This work finds, by rev-vdW-DF2 calculations with CP2K, the strain along [1-100] under uniaxial stress for which the volume per atom of InGe2SbTe5 (P3m1) equals 31.32 Å³ to within 0.01 Å³. Runs are available at -1.6, -0.8, 0, +0.8 and +1.6 % and at no intermediate values.

Initially, at 0 %, the value is 31.18 Å³.

Because stretching a crystal usually gives it more volume, a result that is too low points to +0.8 % as the next setting. This run gives 31.26 Å³.

Next comes +1.6 %, the setting closest to the linear estimate of about +1.40 %. It gives 31.32 Å³.

This value is within the tolerance, and the search stops here after three runs.

For reference, each run is given below in chronological order.

| strain (%) | volume per atom (Å³) |
|---|---|
| 0 | 31.18 |
| 0.8 | 31.26 |
| 1.6 | 31.32 |